For HfSeS (P3m1), the task is to tune the strain along [0001] under uniaxial stress until the volume per atom is 21.878 Å³ to within 0.040 Å³. The calculations were done with MACE-MPA-0+D3(BJ) in MACE. Keep in mind that runs are only possible at -4.5, -3, -1.5 and 0 %, so the answer has to be one of those settings.

The first setting tried is 0 %, which gives 22.739 Å³. As the value is too high and stretching a crystal usually gives it more volume, the search shifts to -1.5 %. That run gave 22.439 Å³.

A straight-line fit to the last two runs points to about -4.3 %. The nearest setting is -4.5 %, with a result of 21.897 Å³. This one is inside the tolerance, which ends the search.